### Reaching a target density in SiC (Amm2) by varying the biaxial strain in the (001) plane

Which biaxial strain in the (001) plane gives SiC (Amm2) a density of 2.938 g/cm³, within 0.006 g/cm³? We find out by calculation with PBEsol in GPAW 26.7.0. Runs are available only at 0, +1, +2 and +3 %.

The search starts at 0 %, which gives 3.054 g/cm³. So far the value is too high. We know that stretching a crystal usually lowers its density. The search therefore moves to +1 %. The result is 3.013 g/cm³. The last two runs define a straight line. That line hits the target at roughly +2.8 %. The run at +3 %, the nearest setting, gives 2.936 g/cm³. The target was 2.938 g/cm³. This result lies within the tolerance, so we stop after three runs.

The runs above are summarized in the table below. They appear in the order in which they were made.

```
strain (%),density (g/cm³)
0,3.054
1,3.013
3,2.936
```